We calculate the mean nearest-neighbour distance of CaS (rock salt) with r2SCAN in GPAW at several values of the pressure until it equals 2.8210 Å within 0.0030 Å. Runs are possible only at 0, 1, 2 and 4 GPa.

A first run at 0 GPa yields 2.8520 Å.

Pressure usually brings the atoms closer together. With the value too high, the search moves to 2 GPa, which gives 2.8231 Å. The target of 2.8210 Å is met within the tolerance, and the search stops here.